The aim was to identify the share of Zn replaced by Mg at which ZnO (zinc blende) has a volume per atom of 12.3 Å³, within 0.1 Å³. To this end, PBEsol calculations were carried out with SIESTA 5.4.2. The available settings are restricted to 0, 25, 50, 75 and 100 %.

The search was started at 25 %, where 11.9 Å³ was found. The value was too low. To establish the direction of the change, a further run was carried out at 0 %, which gave 11.7 Å³.

The target is reached at about 75 % according to a straight line through the last two results. At 75 %, the closest available setting, 12.1 Å³ was found. A further step in the same direction was taken to 100 %, because the previous one had fallen short. This gave 12.3 Å³. The target of 12.3 Å³ is thus met within the tolerance, and the search was concluded after four runs.